I used PET-OMat-S+D3(BJ) in UPET 0.3.1 to find which of 9 crystals that contain vanadium reaches a shear modulus of 12.8 GPa. The tolerance was 3.0 GPa, and each run covered one candidate.

I looked up the mean nearest-neighbour distance for each candidate in earlier calculations. The table below lists them.

```
candidate,structure,mean nearest-neighbour distance (Å)
VBr2,CdI2 type,2.62
MgVO3,Cmcm,1.85
V2Cd2O7,Fd-3m,1.96
VCoSi,half-Heusler,2.32
VCl2,CdI2 type,2.47
TaVMo2O11,R3m,1.78
VI2,CdI2 type,2.81
LuVS4,I4_1/amd,2.23
Ti2TaVO8,Cm,1.88
```

Earlier results for crystals that contain vanadium show that those with a larger mean nearest-neighbour distance mostly have a lower shear modulus. I used that to choose among the candidates.

The first candidate is Ti2TaVO8. Its shear modulus comes out as 60.4 GPa. That is too high. So the next candidate has a larger mean nearest-neighbour distance: VCl2, at 2.47 Å. It gives 13.0 GPa. This is the one. The search among the crystals stops here.